### Finding a crystal of the required maximum zone-centre phonon frequency without LO shift among crystals of three elements

Runs with vdW-DF2 in SIESTA 5.4.2 are made on 14 crystals of three elements, one candidate at a time, to find one with a maximum zone-centre phonon frequency without LO shift of 607.5 cm⁻¹ to within 20.0 cm⁻¹. Below, for each candidate, is its mean atomic mass, which is known beforehand.

| candidate | structure | mean atomic mass (u) |
|---|---|---|
| Ti2GeO6 | C2 | 29.37 |
| TaWN2 | Pmm2 | 98.20 |
| ZnSnO2 | P4mm | 54.02 |
| TiPbCl6 | R3 | 58.47 |
| B2PN | P-6m2 | 16.65 |
| Li4BrCl3 | Cmmm | 26.75 |
| LiY6In | P-6m2 | 81.90 |
| K5NaS3 | P-62m | 34.96 |
| ScAlO3 | R3m | 23.99 |
| CaClF | P4/nmm | 31.51 |
| BaClF | P4/nmm | 63.93 |
| SrClF | P4/nmm | 47.36 |
| AlInO3 | R3m | 37.96 |
| SrWS4 | I4_1/a | 66.62 |

Among crystals of three elements, a higher mean atomic mass has mostly gone with a lower maximum zone-centre phonon frequency without LO shift in earlier results. The search uses this as a guide. The calculation for BaClF, the first candidate, gives 283.2 cm⁻¹. Below target, hence a candidate with a lower mean atomic mass: AlInO3, with 37.96 u, giving 602.5 cm⁻¹. That matches the target of 607.5 cm⁻¹. Search closed after two runs.